We determine the biaxial strain in the (0001) plane at which the maximum zone-centre phonon frequency without LO shift of WSe2 (P6_3/mmc) reaches 304.7 cm⁻¹ within 0.6 cm⁻¹, using PET-OMat-S+D3(BJ) calculations in UPET. Within this study, simulations are restricted to 0, +1.2, +2.4 and +3.6 %.

Starting from +3.6 %, the result is 293.3 cm⁻¹. Here the first setting, taken from one end of the range, gave too low a result. Consequently, the search moves to +1.2 %, which gives 302.1 cm⁻¹.

Linear estimation from the last two points suggests about +0.5 %, so 0 % is run next, yielding 305.1 cm⁻¹. This lies within the tolerance of the target, so the search ends after three runs.